The goal was to identify which of 10 crystals that contain manganese has a mean nearest-neighbour distance of 2.019 Å to within 0.030 Å. For this purpose, the mean nearest-neighbour distance was calculated with PBEsol in VASP 6.6.1, one candidate after another.

The table below gives the known mean atomic mass for every candidate.

| candidate | mean atomic mass (u) |
|---|---|
| ScMnC2 (R-3m) | 31 |
| ZrMnGa2 (Cmmm) | 71 |
| LaMnGa2 (P4/mmm) | 83 |
| MnFeCo5Pt (Pmmm) | 75 |
| MnAs (Pnma) | 65 |
| MnAlCu2 (Heusler) | 52 |
| MnGaPd2 (Heusler) | 84 |
| MgMnO3 (I4/mcm) | 25 |
| KMnSe2 (R3m) | 63 |
| HfMn5O6 (P-6) | 46 |

For crystals that contain manganese, a higher mean atomic mass has mostly been found alongside a larger mean nearest-neighbour distance in earlier results, which informed the order in which candidates were examined.

1. We began with MgMnO3, for which the calculation yields 1.913 Å.
2. The value falls short of the target, and we therefore selected HfMn5O6, whose mean atomic mass of 46 u is higher. Its calculation gives 2.037 Å.

This crystal is therefore the one sought, and the search ended after two runs.